We look among 8 vanadium-doped crystals that contain sulfur for one with a substitution energy of −0.299 eV, within 0.070 eV. The substitution energy is calculated for one candidate at a time, with PBEsol in the unnamed code. The table lists the distance to the site's neighbours of each candidate, taken from earlier calculations.

```
candidate  crystal structure                            defect  mean distance to neighbours (Å)
Nb3S4                 P6_3/m         V-doped, cell of 28 atoms                             2.53
ZnS                 wurtzite         V-doped, cell of 48 atoms                             2.35
CuSbS2                  Pnma         V-doped, cell of 32 atoms                             2.30
TiS                NiAs type         V-doped, cell of 36 atoms                             2.42
BeAg2SnS4                I-4         V-doped, cell of 32 atoms                             2.22
NbWS4                      –  V-doped, sheet, cell of 36 atoms                             2.35
TaWS4                      –  V-doped, sheet, cell of 36 atoms                             2.35
SrSO3                 P2_1/m         V-doped, cell of 30 atoms                             1.71
```

Among vanadium-doped crystals that contain sulfur, those with a larger distance to the site's neighbours mostly have a higher substitution energy, according to earlier results. The search uses this trend.

1. First, V-doped BeAg2SnS4: the substitution energy is −0.689 eV.
2. Since the value is too low, we try V-doped ZnS. Its distance to the site's neighbours of 2.35 Å is larger. The result is 1.590 eV.
3. Linear estimate: a distance to the site's neighbours of about 2.24 Å. Nearest remaining candidate: V-doped CuSbS2, at 2.30 Å. Result: 0.344 eV.

The search ended without a match. The results so far and the search rule place the wanted distance to the site's neighbours between 2.22 Å and 2.30 Å. No untried candidate falls in that range. The closest result was that of V-doped BeAg2SnS4, at −0.689 eV.